### Finding the biaxial strain in the (001) plane that gives SiGeSn2O8 (P2/m) a set minimum direct gap

The aim is to find the biaxial strain in the (001) plane that gives SiGeSn2O8 (P2/m) a minimum direct gap of 0.91 eV, to within 0.02 eV. We run calculations with revPBE+D3(BJ) in CP2K to find it. Only the following settings are possible for the runs: 0, +1.5, +3 and +4.5 %.

The first run is at 0 %. It gives 1.10 eV. The search started at one end of the range, and the result was too high. That leaves only the settings on one side. I chose +3 % for the next run. The result was 0.90 eV. This result is within the tolerance. The search took two runs in total. If we interpolate between the runs, the value would be exactly 0.91 eV at about +2.85 %.